## The minimum direct gap of crystals of space group P-3m1: a targeted search

The question addressed here is which of 9 crystals of space group P-3m1 reaches a minimum direct gap of 0.348 eV, allowing a deviation of 0.060 eV. Candidates were calculated singly with r2SCAN+rVV10 in VASP. For each candidate, the formation energy has already been calculated. These values are collected below.

| candidate | formation energy (eV/atom) |
|---|---|
| Ce2HfO6 | -3.8209 |
| PtSnS4 | -0.5374 |
| TiSn2Se4S2 | -0.7611 |
| GeSb4Te6S | -0.1467 |
| Ce2TiO6 | -3.5298 |
| Rb2PtC2 | -0.1685 |
| Sc4GeTe7 | -1.1513 |
| In2Ge2O5 | -1.2054 |
| GeSnSe4 | -0.2841 |

In earlier results for crystals of space group P-3m1, crystals with a higher formation energy have mostly shown a smaller minimum direct gap. This observation is used to choose among the candidates.

A first calculation on Ce2TiO6 yields 1.288 eV. As the result exceeds the target, the search moves to a higher formation energy. The next candidate, In2Ge2O5 (-1.2054 eV/atom), yields 0.605 eV. The last two results define a straight line. It reaches the target at a formation energy of about -0.3308 eV/atom. Among those left, GeSnSe4 is closest, at -0.2841 eV/atom, and gives 0.659 eV. Against the rule of thumb, GeSnSe4 takes the result further from the target. This indicates that the formation energy does not account for everything, and the search is continued. The next candidate is GeSb4Te6S, selected for its higher formation energy of -0.1467 eV/atom, since the previous value was too high. Its result is 0.344 eV. Since the value is within the tolerance, this crystal is identified as the one sought, and no further candidates need to be examined.